### Biaxial strain in the (001) plane and the density of Ba2SrPbO (P4/mmm)

The task is to find the biaxial strain in the (001) plane at which the density of Ba2SrPbO (P4/mmm) reaches 6.033 g/cm³, within 0.010 g/cm³. PBEsol calculations in VASP 6.6.1 provide the answer. The setup permits calculations at 0, +1.2, +2.4 and +3.6 % and at no other settings.

We start at +1.2 % and obtain 6.239 g/cm³.

The current result is too high, and stretching a crystal usually lowers its density. The search therefore tries +2.4 % next and obtains 6.140 g/cm³.

A linear estimate from the last two results points to roughly +3.7 %, so the next run goes to +3.6 %, the closest available setting, and returns 6.040 g/cm³.

This lies within the tolerance around the target of 6.033 g/cm³, so the search stops after three runs.